**How a crystal with a target maximum zone-centre phonon frequency without LO shift is picked out from crystals of space group P-6m2**

The question is which of 13 crystals of space group P-6m2 has a maximum zone-centre phonon frequency without LO shift of 377 cm⁻¹, within 8 cm⁻¹. It is answered by calculating the maximum zone-centre phonon frequency without LO shift of the candidates one by one, with rev-vdW-DF2 in CP2K 2026.2. Before the search is started, the known values of mean nearest-neighbour distance for the candidates are listed, taken from earlier calculations.

| candidate | mean nearest-neighbour distance (Å) |
|---|---|
| WTeSe | 2.64 |
| BaLiSb | 3.08 |
| TaSnSe4 | 2.71 |
| TaMoSe4 | 2.58 |
| Al2SeS | 2.40 |
| HfTaSe4 | 2.65 |
| TaSnS4 | 2.56 |
| TaCdSe2 | 2.70 |
| HfMoS4 | 2.48 |
| Ba3Te2Se | 3.45 |
| MoSnS4 | 2.53 |
| TaWTe4 | 2.79 |
| NbWTe4 | 2.79 |

Earlier results for crystals of space group P-6m2 show that those with a larger mean nearest-neighbour distance mostly have a lower maximum zone-centre phonon frequency without LO shift. This is used to guide the choice of the next candidate.

1. The calculation is first made for NbWTe4, giving 251 cm⁻¹.
2. The value is too low. The next candidate is therefore Al2SeS, whose mean nearest-neighbour distance of 2.40 Å is smaller, and 476 cm⁻¹ is found for it.
3. From the last two results, a straight line suggests a mean nearest-neighbour distance of about 2.57 Å. The candidate closest to this is TaSnS4, with 2.56 Å, and a value of 378 cm⁻¹ is found.

The crystal that was sought has thus been found.